### Searching crystals that contain yttrium for a chosen maximum zone-centre phonon frequency without LO shift

Task: among 13 crystals that contain yttrium, find one whose maximum zone-centre phonon frequency without LO shift is 750.3 cm⁻¹, within 30.0 cm⁻¹. The maximum zone-centre phonon frequency without LO shift comes from MACE-MPA-0 calculations in MACE 0.3.16, done one at a time.

For each candidate, the mean atomic mass is already available:

| candidate | mean atomic mass (u) |
|---|---|
| La2YAlO6 (Amm2) | 48.97 |
| YInCu2O4 (P-3m1) | 49.35 |
| YTi2TaO8 (I-4m2) | 41.13 |
| La3YN (Pm-3m) | 103.93 |
| Y2TaNO8 (Cm) | 41.73 |
| YGa5N6 (Cm) | 43.46 |
| LuYO3 (R-3c) | 62.37 |
| LuYGa2O6 (Imm2) | 49.93 |
| LaY2ScO6 (R3) | 45.77 |
| YAl2GaN4 (P3m1) | 33.58 |
| Y2ScInO6 (R3) | 43.36 |
| Y2ZnSe4 (spinel) | 79.87 |
| YAlAs2 (P3m1) | 66.43 |

Among crystals that contain yttrium, a higher mean atomic mass mostly goes with a lower maximum zone-centre phonon frequency without LO shift, according to earlier results. The search uses this as a guide. The first candidate is YAlAs2. Its maximum zone-centre phonon frequency without LO shift comes out as 317.4 cm⁻¹. That is too low, so the next candidate has a lower mean atomic mass: Y2ScInO6, with 43.36 u. It gives 577.2 cm⁻¹. The result is below the target. A crystal with a lower mean atomic mass is next, YAl2GaN4 at 33.58 u, and it gives 731.5 cm⁻¹. This is the crystal the search was aiming for.